# Finding a crystal with a given maximum zone-centre phonon frequency without LO shift among crystals of two elements

Among 10 crystals of two elements, one with a maximum zone-centre phonon frequency without LO shift of 241.6 cm⁻¹, within 10.0 cm⁻¹, was to be found. Candidates were calculated one at a time with PBEsol+D3 in SIESTA 5.4.2. Listed below is the volume per atom of each candidate, taken from earlier calculations.

```
candidate,volume per atom (Å³)
ZnSe (wurtzite),22.398
GaAs (wurtzite),22.796
MgO (zinc blende),12.093
Sn3N4 (P6_3/m),16.859
KCl (rock salt),30.515
SrF2 (fluorite),15.924
CaF2 (fluorite),13.236
GaS (P6_3/mmc),20.861
AgI (wurtzite),32.275
InSe (R3m),28.762
```

For crystals of two elements, a larger volume per atom has been found in earlier results to go mostly with a lower maximum zone-centre phonon frequency without LO shift. The choice was guided by this.

The search was started with KCl, which gave 139.3 cm⁻¹. To bring the result up, InSe was taken next, as its volume per atom of 28.762 Å³ is smaller. It gave 234.3 cm⁻¹. The target of 241.6 cm⁻¹ is met within the tolerance, so this crystal is the one that was sought.